Matching a target density within crystals that contain carbon

Search among 11 crystals that contain carbon for a density of 9.5 g/cm³ within 0.3 g/cm³, calculating one candidate at a time with PET-MAD-S 1.6 in UPET 0.3.1.

The candidates, with mean atomic mass as already known:

| candidate | mean atomic mass (u) |
|---|---|
| TaNb3C4 (Pm-3m) | 63 |
| Sc2Nb2CN3 (R-3m) | 41 |
| SrMgC4 (Cmmm) | 27 |
| Y3TlC (Pm-3m) | 97 |
| Ta3NbC4 (P4/mmm) | 85 |
| TiSi4C5 (I-4m2) | 22 |
| Si3GeC4 (Pmm2) | 26 |
| TaBiC2 (P3m1) | 103 |
| Si7C5 (P3m1) | 21 |
| Hf2Ti3SiCN3 (Imm2) | 58 |
| GaIn3Tl4C6 (Pm) | 93 |

Earlier results for crystals that contain carbon show that those with a higher mean atomic mass mostly have a higher density. This guides the choice.

Beginning with Hf2Ti3SiCN3, the result is 7.5 g/cm³. That is too low, so the next candidate has a higher mean atomic mass: Ta3NbC4, with 85 u. It gives 12.7 g/cm³. The last two results, joined by a straight line, reach the target at a mean atomic mass of approximately 68 u. The next candidate is therefore TaNb3C4 (63 u), giving 9.3 g/cm³. This crystal lies within tolerance of the target, and the search is complete.